**Biaxial strain in the (110) plane required for a target density of GeS2 (I-42d)**

Calculations with r2SCAN in the unnamed plane-wave code determine the biaxial strain in the (110) plane at which the density of GeS2 (I-42d) comes to 3.160 g/cm³, within 0.006 g/cm³. The accessible settings are limited to -1.2, 0, +1.2 and +2.4 %.

Starting at +1.2 % gives 3.086 g/cm³.

The value so far is too low. Since stretching a crystal usually lowers its density, the next setting is −1.2 %, which gives 3.162 g/cm³.

The result is within the tolerance, so the search stops here, after two runs.